The question is at which pressure the volume per atom of CdCu2SnO4 (I4mm) reaches 11.287 Å³, within 0.070 Å³. We answer it with optB88-vdW calculations in SIESTA 5.4.2. Runs exist for 0, 5, 10 and 15 GPa. Those are the only settings we can pick from.

The first run, at 10 GPa, gives 11.617 Å³. The current value is too high. It is known that pressure lowers the volume per atom. Following that, the next setting is 15 GPa, with a result of 11.261 Å³. That is within the tolerance, so the search ends here, after two runs.